## Finding the biaxial strain in the (0001) plane that gives Na2TaNbO6 (R3) the wanted volume per atom

The goal is a volume per atom of 12.08 Å³ for Na2TaNbO6 (R3), within 0.03 Å³. We vary the biaxial strain in the (0001) plane and calculate each setting with PBE in GPAW. We pick the answer from -1, 0, +1 and +2 %, because those are the only settings we can run.

We start at 0 % and get 12.24 Å³.

With the value too high, we turn to −1 %, because stretching a crystal usually gives it more volume. This run gives 12.08 Å³.

The result falls within the tolerance, and we stop after two runs.